Our goal is an ionisation energy of 5.022 eV, within 0.100 eV, among 10 films with (100) faces. We compute the ionisation energy of one candidate after another with LDA in Quantum ESPRESSO 7.5. Before these calculations, we relax the crystal structures with PBE. The next table collects the band gap for each candidate, as found in earlier calculations.

```
candidate      crystal structure              film  band gap (eV)
GaPO4(100)                   I-4            10.0 Å           3.01
Al2BN3(100)               Cmc2_1             4.5 Å           1.76
LiBeAs(100)               P4/nmm             7.5 Å           1.26
Si4Ge(100)                  C2/m  11.3 Å, H-capped           1.05
Sc2GeTe4(100)              I-4m2             8.9 Å           0.57
Al2GaP2N(100)              I-4m2             7.3 Å           0.77
ScAlO3(100)                 C2/m            10.6 Å           2.75
Si2CN4(100)                 Aea2            13.8 Å           3.65
CaTa2O6(100)            P4_2/mnm             9.8 Å           2.88
LaSbTe(100)               P4/nmm             8.8 Å           0.18
```

Earlier results for films with (100) faces show that those with a larger band gap mostly have a higher ionisation energy. We use this to guide the choice.

Our first choice, ScAlO3(100), yields 7.675 eV.

We need a lower value, so we choose Al2GaP2N(100), with a smaller band gap of 0.77 eV. Its result is 5.183 eV.

A straight line through the last two results puts the target at a band gap of about 0.64 eV. Of the candidates left, Sc2GeTe4(100) comes nearest (0.57 eV), and it gives 5.050 eV.

The result lies within the tolerance of the target, which makes this the crystal we seek.